This section searches for the strain along [001] under uniaxial stress at which Ti3CoPd2Ge3 (Amm2) has a mean nearest-neighbour distance of 2.503 Å, within 0.001 Å. The runs use PBE in VASP. No values are stored for settings other than -2, -1, 0, +1 and +2 %.

The first run, at 0 %, gives 2.495 Å. So far the result is too low, and stretching a crystal usually moves its atoms apart. This points to +1 % as the next setting. It gives 2.500 Å.

A linear estimate from the previous two runs gives about +1.6 %. Next comes +2 %, the nearest available setting, with 2.503 Å. With the target of 2.503 Å met within the tolerance, the search ends.